We look for the share of Sn replaced by Hf that brings the lattice parameter c of Si2GeSn3N8 (Pm) to 8.6724 Å within 0.0030 Å, calculating with PBEsol in GPAW 26.7.0. We can perform runs at 0, 33.3, 66.7 and 100 %, but at no other settings.

Starting at 33.3 %, the result is 8.5600 Å. This is too low. One run does not show which way to move, so a second run is made at 0 %. It gives 8.3688 Å. A linear estimate from the last two points puts the target near 53 %, so the run is made at 66.7 %, the closest setting available, and gives 8.6628 Å. Since the last step fell short, the search continues in the same direction to 100 %, which gives 8.6708 Å. That is within the tolerance, and no further run is needed.